## Density of NbVN2 (Pmm2) as a function of biaxial strain in the (001) plane

At which biaxial strain in the (001) plane does the density of NbVN2 (Pmm2) equal 7.35 g/cm³, within 0.01 g/cm³? PBEsol calculations in CP2K are used to answer this. Runs are available at 0, +0.75, +1.5 and +2.25 % and at no intermediate or further settings.

A first run at +1.5 % results in 7.28 g/cm³. The result so far is too low. Since stretching a crystal usually lowers its density, the next run used 0 %, which gave 7.44 g/cm³.

From the last two runs, a linear estimate gives roughly +0.84 %. The next run is therefore at +0.75 %, the nearest possible setting, and gives 7.36 g/cm³. This is within the tolerance, so the search ends after three runs.